The aim of this search is to identify, among 12 crystals that contain tungsten, one whose formation energy equals -0.574 eV/atom to within 0.030 eV/atom. Each candidate was calculated individually with VASP 6.6.1 at the rev-vdW-DF2 level.

The volume per atom of each candidate, as known from earlier calculations, is listed in the table below.

```
candidate          volume per atom (Å³)
ReWMo2Se8 (Pmm2)                  20.43
VWS4 (Cm)                         17.30
WSnTe2S2 (P3m1)                   23.59
ReWTe3Se (P3m1)                   24.39
WMo3S8 (Imm2)                     17.88
VWO4 (I-4m2)                      10.40
Nb3WTe8 (Imm2)                    26.31
Ti3WTe6Se2 (P3m1)                 25.29
NbWTe2S2 (Cm)                     21.81
WSeS (C2/m)                       19.39
TaW2Se4S2 (P3m1)                  19.96
Ti2W2Te6SeS (Pm)                  24.84
```

Among crystals that contain tungsten, a larger volume per atom has in earlier results mostly gone with a higher formation energy. The selection of candidates was guided accordingly.

The first candidate is Nb3WTe8, for which the formation energy comes out at -0.336 eV/atom. Since the result is too high, a candidate with a smaller volume per atom was selected, namely ReWTe3Se (24.39 Å³), which gives 0.022 eV/atom. The calculation for ReWTe3Se runs counter to the rule of thumb, indicating that factors other than the volume per atom also play a role. Being above the target, this result points to a smaller volume per atom. TaW2Se4S2, with 19.96 Å³, was therefore calculated next and gives -0.582 eV/atom. This crystal is therefore the one sought, and the search ends here.